For AlGaIn2As4 (P-42m), the density depends on the share of As replaced by P. The aim is a density of 4.062 g/cm³, within 0.050 g/cm³. We calculate it with r2SCAN in VASP. Runs are possible at 0, 25, 50, 75 and 100 %, and at no other setting.

At 75 %, the starting point, the value is 4.362 g/cm³.

So far the value is too high. To learn which way to go, we calculate at 100 % as well. This gives 4.083 g/cm³.

This is within the tolerance. No further run is needed.